Runs with PET-OMat-S in UPET 0.3.1 were used to locate the pressure at which the volume per atom of ScAlIn4N6 (P3m1) equals 14.403 Å³ to within 0.080 Å³. Only 0, 5, 10, 15 and 20 GPa are available as settings for the runs.

The first run is at 20 GPa and gives 13.249 Å³. So far the value is too low. The next setting follows from the fact that pressure lowers the volume per atom, which points to 10 GPa. Its result is 13.954 Å³. From the last two runs, a linear estimate lands at about 3.6 GPa. At 5 GPa, the closest setting available, the result is 14.388 Å³. That meets the target within the tolerance, and the search ends there.